At which biaxial strain in the (001) plane does MgTl (CsCl type) attain a mean nearest-neighbour distance of 3.1521 Å, within 0.0010 Å? PBEsol calculations in SIESTA address this. We considered exclusively the values -0.75, 0, +0.75 and +1.5 %.

A first calculation at 0 % returns 3.1547 Å. At this stage the result is too high. It is known that stretching a crystal usually moves its atoms apart. The search therefore moves to −0.75 %, which yields 3.1490 Å. Since neither −0.75 % nor 0 % gives a result within the tolerance, no setting is found, even though these neighbours bracket the target of 3.1521 Å. The closest is 0 %, at 3.1547 Å. By linear interpolation, the target corresponds to about −0.34 %.